At which thickness of a film with (10-10) faces does the mean nearest-neighbour distance of CrTe (NiAs type) reach 2.7717 Å, within 0.0005 Å? Calculations with PBEsol in Quantum ESPRESSO 7.5 are used to answer this question. Within this study, a crystal can be computed at 3.5, 7, 10.5 and 14 Å only.

An initial run is made at 7 Å, and it gives 2.7676 Å.

Because the value is below the target and its trend is not yet known, the next run is placed at 14 Å. It gives 2.7749 Å.

The results at 7 Å and 14 Å bracket the target. A run at 10.5 Å, which lies between them, yields 2.7718 Å.

That is close enough to the target of 2.7717 Å, so the search stops after three runs.

The following table summarises each of these runs in turn, from the first to the last.

```
thickness (Å)  mean nearest-neighbour distance (Å)
7                                           2.7676
14                                          2.7749
10.5                                        2.7718
```